# Which biaxial strain in the (0001) plane gives ZrHfN2 (P-6m2) the strain normal to the plane we want?

For ZrHfN2 (P-6m2), which biaxial strain in the (0001) plane gives a strain normal to the plane of -0.400 %, within 0.080 %? I find out by running PET-OMat-S calculations in UPET 0.3.1. For this exercise, runs are possible at -1.6, -0.8, +0.8 and +1.6 % only.

I start at -1.6 % and get 0.853 %. With the value too high, I look at what we know: a crystal that is stretched in a plane usually gets thinner across it. This points me to -0.8 %, and that run gives 0.404 %.

By a straight line through the two most recent points, the target lies at about +0.63 %. At +0.8 %, the closest setting I can use, I get -0.376 %. The result lies within the tolerance, so I am done after three runs.

I summarize the runs described so far in this table, keeping the order in which they were done.

| strain (%) | normal strain (%) |
|---|---|
| -1.6 | 0.853 |
| -0.8 | 0.404 |
| 0.8 | -0.376 |